The task is to find which of 8 crystals of space group P-6m2 has a Fermi velocity of 5.96 ×10⁵ m/s, within 0.20 ×10⁵ m/s. The Fermi velocity is calculated for one candidate at a time, with r2SCAN in the unnamed code. The crystal structures were relaxed beforehand with PBE.

Known values of the mean atomic mass for the candidates are these.

```
candidate,mean atomic mass (u)
Cd2BiBr,128.43
Cu2SeO,55.52
Ag2SnBi,135.86
Cu2TeSe,83.42
Cd2Bi,144.60
Cu2BiBr,103.99
ZrNbN2,53.04
Cu2SeS,59.53
```

Earlier results for crystals of space group P-6m2 show a trend. Those with a higher mean atomic mass mostly have a higher Fermi velocity. This guides the choice. The rule applies only to crystals of space group P-6m2.

The first candidate is Cu2SeO. Its Fermi velocity comes out at 2.71 ×10⁵ m/s. The value falls short. A higher mean atomic mass should help. Cu2BiBr has 103.99 u and gives 5.93 ×10⁵ m/s. The match is found. The search ends here, after two runs.